This search targets a pressure of 8 GPa, within 1 GPa, for BP (zinc blende), varying the biaxial strain in the plane normal to [111]. All runs use PBE in the unnamed code. Runs can be performed at -2.5, +0.42, +0.83, +1.67, +2.08 and +2.5 %, and at no other setting.

A first calculation at +2.5 % gives -7 GPa. It is known that stretching a crystal lowers the pressure in it. As the value was too low, the search moved to +0.83 %, and the result was -2 GPa. A linear estimate based on the last two runs points to about -2.51 %, and the nearest available setting, -2.5 %, yields 8 GPa. The deviation from the target is within the tolerance. The search therefore ends.